# Mean nearest-neighbour distance of Zr2TiO6 (P-3m1) as a function of pressure

Runs with rigid-ion Morse in LAMMPS are used to find the pressure at which Zr2TiO6 (P-3m1) reaches a mean nearest-neighbour distance of 2.1206 Å. A deviation of up to 0.0010 Å is accepted. The runs are limited to 0, 3, 6 and 12 GPa.

At 0 GPa, the first run yields 2.1494 Å. So far the result is too high. Since pressure usually brings the atoms closer together, the next run uses 3 GPa. The result is 2.1419 Å. A straight line through the two latest points suggests 11.5 GPa. Running at 12 GPa, as close as the settings allow, gives 2.1207 Å. This falls within the tolerance of the target value, 2.1206 Å. The search ends after three runs.